Among 13 point defects in crystals that contain scandium, we looked for a substitution energy of 1.66 eV, within 0.20 eV. The substitution energy was computed with PBEsol in VASP for one candidate at a time. For each candidate, the change in volume per atom is known from earlier calculations, as shown in the following table.

| candidate | crystal structure | defect | change in volume (%) |
|---|---|---|---|
| NaScO2 | I4_1/amd | Lu-doped, cell of 32 atoms | 1.6 |
| ScGaIn2O6 | R3 | Si-doped, cell of 40 atoms | -0.4 |
| ScTaSi2O8 | I-4m2 | Ge-doped, cell of 36 atoms | 1.4 |
| Sc3Ga2N5 | C2/m | C-doped, cell of 30 atoms | 1.1 |
| LuSc3N4 | R-3m | Zr-doped, cell of 32 atoms | 0.2 |
| Sc6FeSb2 | P-62m | Ge-doped, cell of 27 atoms | -1.4 |
| ScAl2InN4 | R3m | Hg-doped, cell of 32 atoms | 0.9 |
| Sc4AlN5 | I4/m | O-doped, cell of 30 atoms | -0.3 |
| YScTa2O8 | P2 | Nb-doped, cell of 24 atoms | -0.3 |
| ScAlGa2O6 | R3 | In-doped, cell of 40 atoms | 2.2 |
| LuScTa2O8 | P2 | Nb-doped, cell of 24 atoms | -0.2 |
| ScTa2AlO8 | Imm2 | Nb-doped, cell of 36 atoms | -0.1 |
| Sc3InN4 | P4/mmm | Cd-doped, cell of 32 atoms | 0.3 |

The choice of candidates followed a trend from earlier results for point defects in crystals that contain scandium. In these, the change in volume per atom and the substitution energy mostly rise together.

For Nb-doped YScTa2O8, the first candidate, the substitution energy is 0.52 eV.

The value is too low. The next candidate, Cd-doped Sc3InN4, has a larger change in volume per atom of 0.3 % and gives 1.57 eV.

Cd-doped Sc3InN4 gives 1.57 eV, which meets the target of 1.66 eV. In total we made two runs.